Among 13 crystals that contain germanium, the aim is to find one whose density equals 5.8 g/cm³ to within 0.1 g/cm³. Candidates are calculated one after another with r2SCAN+rVV10 in VASP. The table below lists each candidate together with its mean atomic mass, which is known beforehand.

```
candidate          structure  mean atomic mass (u)
MgGeN2                  P3m1                    31
GeBi2Se4                 R3m                   115
Ge6Te2Se3S              C2/m                    80
BaGeO3      cubic perovskite                    52
ZrTi2Si2Ge              Cmmm                    53
Ge3PbSe4                  Pm                    93
Si4Ge11Sn                 Pm                    64
Ge2SnPbTe5              P3m1                   123
ScGe2SbTe5              P3m1                   106
SiGe8C7                 P3m1                    43
GeTe               NiAs type                   100
ZrNbGe2O8              I-4m2                    38
MgZrGe2O5               P3m1                    38
```

The choice of candidates is guided by earlier results for crystals that contain germanium, in which a higher mean atomic mass mostly coincides with a higher density.

Starting with GeBi2Se4, the density is found to be 7.0 g/cm³.

The result lies above the target. The search therefore moves to Ge6Te2Se3S, whose mean atomic mass is lower at 80 u, and obtains 5.8 g/cm³.

The target of 5.8 g/cm³ is met by Ge6Te2Se3S at 5.8 g/cm³. In total, two runs were needed.